Which of the crystals that contain barium has the wanted Young's modulus

Task: among 13 crystals that contain barium, identify one whose Young's modulus is 109.7 GPa to within 6.0 GPa. The Young's modulus is obtained with MACE-MPA-0 calculations in MACE 0.3.16, one crystal at a time. The following table lists the volume per atom for each candidate, taken from earlier calculations.

| candidate | volume per atom (Å³) |
|---|---|
| BaScAlB2O7 (R3) | 16.6 |
| BaSrAl8 (C2/m) | 22.9 |
| Ba2ScBiO6 (P4/mmm) | 15.5 |
| Ba2MoPbO6 (P4/mmm) | 16.0 |
| Ba3Nb2SnO9 (P4/mmm) | 14.6 |
| BaNbSbO6 (P312) | 16.5 |
| Ba3CdO4 (Pm-3m) | 20.1 |
| Ba2HfRuO6 (Fm-3m) | 14.1 |
| BaNb2SnO6 (P4/mmm) | 14.1 |
| Ba3Ga2O6 (I4/mmm) | 16.1 |
| BaSrSb (Imm2) | 40.7 |
| Ba3Sc2O6 (I4/mmm) | 17.3 |
| Ba2Sc4ZrHfO12 (Pm) | 13.1 |

Among crystals that contain barium, a larger volume per atom has mostly gone with a lower Young's modulus in earlier results, and we use this to choose.

1. We begin with BaNb2SnO6, which gives 135.0 GPa.
2. Too high, so Ba3Sc2O6 is tried next, with its larger volume per atom of 17.3 Å³. Result: 111.6 GPa.

That is close enough to the target, so this crystal is the answer.